Calculations with MACE-MPA-0+D3(BJ) in MACE, one candidate at a time, are to find which of 13 crystals that contain bismuth has a volume per atom of 28.69 Å³ within 0.80 Å³. The table gives the known mean atomic mass of each candidate.

| candidate | mean atomic mass (u) |
|---|---|
| Sr2BiAsO6 (I4/m) | 55.5 |
| Bi2TeS2 (I4_1md) | 121.9 |
| LaAl2BiO6 (R32) | 49.8 |
| CaSnBi2O6 (R-3) | 67.3 |
| MnBi2Te2Se2 (R3m) | 126.6 |
| BiSe (P-3m1) | 144.0 |
| LuBiS2O (P4/nmm) | 92.8 |
| LiTaAlBiO6 (P4mm) | 52.0 |
| Ba2TaBiO6 (P2_1/c) | 76.1 |
| BiSbTe3 (P2_1/m) | 142.7 |
| LuNiBi (half-Heusler) | 147.5 |
| Bi5SbS9 (Cm) | 97.0 |
| Mg3Bi2 (P-3m1) | 98.2 |

For crystals that contain bismuth, earlier results show that a higher mean atomic mass mostly goes with a larger volume per atom, and this guides the choice.

1. First, CaSnBi2O6 is calculated, giving 15.13 Å³.
2. The result is too low, which points to a higher mean atomic mass. The next candidate is therefore MnBi2Te2Se2, with a mean atomic mass of 126.6 u, and it gives 28.15 Å³.

The result meets the target of 28.69 Å³ within the tolerance, so this is the crystal sought.